Volume per atom among crystals that contain hafnium

The question was which of 14 crystals that contain hafnium had a volume per atom of 11.84 Å³, within 0.40 Å³. The volume per atom was calculated for one candidate at a time with r2SCAN in VASP. Each candidate's mean atomic mass had been known before the search and is given here.

```
candidate     structure  mean atomic mass (u)
HfTi6N7            C2/m                  40.3
Y4HfTi3O14         R-3m                  41.0
HfTi2NbSi4         Pmmm                  59.9
ZrHfO4           Pmn2_1                  55.6
ZrHfCN             P3m1                  73.9
HfCd2       cubic Laves                 134.4
Hf3TiN4            R-3m                  79.9
HfNb2CrC4           R3m                  58.0
HfTeS               R3m                 112.7
HfAl2O5            Cmcm                  39.1
HfPdSi             Pnma                 104.3
ZrHfTaSi             Pm                 119.7
Hf5P2CN2             Cm                  99.4
ZrHfN2             R-3m                  74.4
```

For crystals that contain hafnium, earlier results indicated that the volume per atom was mostly larger where the mean atomic mass was higher. This rule guided the search.

For the first candidate, ZrHfO4, the result was 12.64 Å³.

A candidate with a lower mean atomic mass was needed because the result was too high. Y4HfTi3O14, with 41.0 u, gave 12.02 Å³.

The search ended here, since this was the crystal that had been sought.